Determination of the biaxial strain in the (0001) plane that yields a prescribed band gap in W2TeSeS2 (P3m1)

The biaxial strain in the (0001) plane at which the band gap of W2TeSeS2 (P3m1) reaches 1.825 eV, within 0.006 eV, is sought here by calculations with PBE0@PBE in GPAW 26.7.0. The calculations were carried out on structures that had already been relaxed with r2SCAN+D3(BJ). The settings considered here are restricted to -3, -2, -1 and 0 %.

At 0 %, a value of 1.794 eV is obtained.

The first calculation used the setting at one end of the range and gave a value below the target. The search was accordingly restricted to the remaining side, where -2 % yielded 1.862 eV.

A straight line through the last two runs reaches the target at about -0.9 %. The nearest available setting, -1 %, gives 1.824 eV.

The result is therefore sufficiently close to the target of 1.825 eV, and no further runs were needed.